Here is how I searched 12 crystals that contain phosphorus for an electronic permittivity of 9.77, to within 0.20. Each candidate was calculated separately with PBEsol in the unnamed plane-wave code.

Earlier calculations give the minimum direct gap for each candidate, as follows:

```
candidate   structure  minimum direct gap (eV)
InPS4             I-4                     2.39
Al3As2P        Cmc2_1                     1.91
Al2Ga2InP5       Imm2                     1.32
Na2CuPS4          I-4                     2.17
B3P2N          Cmc2_1                     1.71
Al7As6P           R3m                     1.95
Al4AsP3          Amm2                     1.32
Al2GaP3          P3m1                     2.02
AlBP2             R3m                     1.45
Al4GaP5           I-4                     1.93
Ga4AsP3            Cm                     1.32
Al2InP3          P3m1                     1.84
```

Among crystals that contain phosphorus, a larger minimum direct gap has mostly gone with a lower electronic permittivity in earlier results. I let that steer which candidate to try.

1. First up was Al4GaP5, at 8.73.
2. As the last result was too low, the search moved to a smaller minimum direct gap and took B3P2N (1.71 eV), giving 8.65.
3. B3P2N moved the result away from the target despite its minimum direct gap, which shows that minimum direct gap isn't the whole story. The search went on from there. As the last result was too low, the search moved to a smaller minimum direct gap and took AlBP2 (1.45 eV), giving 9.93.

So the answer is AlBP2, with 9.93. I needed three runs to get there.